I looked for a maximum zone-centre phonon frequency without LO shift of 1169.81 cm⁻¹, within 40.00 cm⁻¹, among 12 crystals of space group R3m. Each candidate was calculated in turn, using MACE-MPA-0 in MACE. These are the volumes per atom from earlier calculations, one per candidate.

\begin{tabular}{lr}
\hline
candidate & volume per atom (Å³) \\
\hline
Pb5TeSeS3 & 29.4 \\
HfTi4Cr2N7 & 9.7 \\
ZrHfAl4C5 & 12.1 \\
Sb7As & 31.2 \\
Hf3CO8 & 23.7 \\
HfMoCN & 11.0 \\
MgCd4S5 & 25.6 \\
GeSn2C2 & 17.0 \\
VGaC2 & 12.0 \\
GeSb7 & 31.3 \\
LaScB6C6 & 9.6 \\
MgHfO3 & 14.1 \\
\hline
\end{tabular}

Earlier results for crystals of space group R3m show that those with a larger volume per atom mostly have a lower maximum zone-centre phonon frequency without LO shift. I used that to pick the next candidate. The first candidate was VGaC2. Its maximum zone-centre phonon frequency without LO shift came out at 627.74 cm⁻¹. Too low. Next was LaScB6C6, with a smaller volume per atom of 9.6 Å³. The result was 1167.85 cm⁻¹. That matches 1169.81 cm⁻¹ within the tolerance. This is the one. It took two runs.